## Tuning the mean nearest-neighbour distance of Ni3B (Pnma) by pressure

At which pressure does the mean nearest-neighbour distance of Ni3B (Pnma) come to 1.9835 Å? The answer is found by calculations with LDA in VASP 6.6.1. A deviation of up to 0.0010 Å is accepted. The available settings are limited to 0, 3, 6 and 12 GPa.

The search starts at 0 GPa. The result is 1.9897 Å. The value so far is too high. Since pressure usually brings the atoms closer together, the next setting is taken from the side this points to. That setting is 6 GPa. It gives 1.9782 Å.

A linear estimate from the last two runs puts the target near 3.2 GPa. The closest setting that can be used is 3 GPa. It gives 1.9839 Å. The target of 1.9835 Å is reached within the tolerance. The search stops after three runs.